Here the target is a formation energy of -1.1770 eV/atom, within 0.1000 eV/atom. There are 15 crystals of space group Cm to choose from. We work through them one at a time with PBE in SIESTA.

Each candidate's volume per atom is already known from earlier work. Here they are.

| candidate | volume per atom (Å³) |
|---|---|
| Nb3V3CN5 | 9.889 |
| MgCdO2 | 14.627 |
| LaLu5ScAlO12 | 13.571 |
| TaWSi2Ge2 | 15.177 |
| IrTeS | 21.237 |
| Zn3Cd2SeS4 | 23.389 |
| ZnPb4Te3S2 | 32.813 |
| Hf2Ta3CN4 | 11.400 |
| Co4Ni2PtIrSi8 | 12.785 |
| ScAlGaIn3N6 | 14.312 |
| Si5Ge8Sn3 | 25.109 |
| Si6GeSn5 | 27.164 |
| Sc2AlInO6 | 12.826 |
| Al4In3As6P | 25.754 |
| Hg4Se3S | 29.824 |

Earlier work on crystals of space group Cm helps here. In those crystals, the formation energy mostly rises as the volume per atom rises. So we pick candidates accordingly. We begin with ZnPb4Te3S2. It gives -0.4108 eV/atom. Too high. The next candidate should have a smaller volume per atom. We take Si6GeSn5 (27.164 Å³), which gives 0.1173 eV/atom. Si6GeSn5 does not follow the rule of thumb. Its result is further from the target. Other things besides the volume per atom matter, so we press on. A smaller volume per atom should bring the value down. So we try TaWSi2Ge2, at 15.177 Å³. The result is -0.1787 eV/atom. This is above the target. Next comes Nb3V3CN5, whose volume per atom is smaller: 9.889 Å³. It gives -1.1294 eV/atom. The search ends here. This crystal is the one.